The task is to find, among 9 crystals of the Cu3Au type, one with a shear modulus of 44.0 GPa ± 8.0 GPa. The candidates are calculated one after another with PET-OMAD-S in UPET 0.3.1. For each candidate, the table lists the mean nearest-neighbour distance obtained in earlier calculations.

| candidate | mean nearest-neighbour distance (Å) |
|---|---|
| AlAg3 | 2.8409 |
| TaIr3 | 2.7452 |
| V3Cu | 2.6080 |
| LiAl3 | 2.8279 |
| VIr3 | 2.6825 |
| CaTl3 | 3.3668 |
| PdPt3 | 2.7580 |
| RhIr3 | 2.6989 |
| NbIr3 | 2.7461 |

For crystals of the Cu3Au type, earlier results suggest that a larger mean nearest-neighbour distance usually comes with a lower shear modulus, so the choice follows that trend. We start with PdPt3, which gives 54.9 GPa. A candidate with a larger mean nearest-neighbour distance should bring the value down. The next one is LiAl3, whose mean nearest-neighbour distance is 2.8279 Å, and it gives 41.9 GPa. Since this value is within the tolerance of the target, the crystal is the one sought, found after two runs.